A mean nearest-neighbour distance of 1.99 Å, within 0.02 Å, is the target. The 14 candidates are crystals of space group P-4m2 that contain nitrogen, and each is calculated individually with PBE in VASP 6.6.1.

The table below gives the known mean atomic mass for every candidate.

```
candidate,mean atomic mass (u)
Ga4SbP2N,59.6
KCrCuN2,36.5
Cu3Ag3N2,67.8
KCuPbN2,67.6
ScAlN2,25.0
Al2Ga3InN6,38.5
Al4SbP2N,38.2
YGaN2,46.7
RbHfCuN2,71.1
AlPN2,21.5
Mn3SnN,59.5
KLiSnN2,38.6
Y2AlInN4,47.0
In4SbP2N,82.1
```

Earlier results for crystals of space group P-4m2 that contain nitrogen point to a relation between mean atomic mass and mean nearest-neighbour distance. A higher mean atomic mass mostly comes with a larger mean nearest-neighbour distance. The search is guided by this relation.

1. The first candidate, YGaN2, gives 2.09 Å.
2. Since the result lies above the target, a crystal with a lower mean atomic mass is taken next: Al4SbP2N, at 38.2 u, which gives 2.28 Å.
3. With Al4SbP2N, the search moved away from the target despite the rule of thumb. The mean atomic mass is only part of the picture. Since the result lies above the target, a crystal with a lower mean atomic mass is taken next: AlPN2, at 21.5 u, which gives 1.92 Å.
4. A straight line through the last two points indicates a mean atomic mass of about 24.7 u, and ScAlN2, whose mean atomic mass of 25.0 u is the nearest among the rest, returns 1.98 Å.

This crystal is therefore the one that was sought.